The aim is to find the biaxial strain in the (001) plane at which Na2S (antifluorite) has a strain normal to the plane of 0.5 % (tolerance 0.1 %). Calculations were run with PBE in GPAW 26.7.0. The available settings are limited to -1.6, -0.8, +0.8 and +1.6 %.

The first run, at +0.8 %, gives -0.5 %.

It is known that a crystal that is stretched in a plane usually gets thinner across it. As the value at this point was too low, -0.8 % was chosen next and returned 0.5 %.

The value is accepted, being within the tolerance, and the search ends.